Finding the pressure that gives Sr2TiNbO6 (P4/mmm) a desired mean nearest-neighbour distance

For Sr2TiNbO6 (P4/mmm), we searched for the pressure that brings the mean nearest-neighbour distance to 2.1091 Å, allowing a deviation of 0.0010 Å, using PBEsol as implemented in VASP 6.6.1. Runs are available at 0, 2, 4 and 6 GPa and at no other settings.

Beginning at 0 GPa, we find 2.1237 Å.

The value so far is too high. Since pressure usually brings the atoms closer together, the next run moved to 4 GPa, which gave 2.1089 Å. That result lies within the tolerance, and no further runs were needed. The search took two runs in total.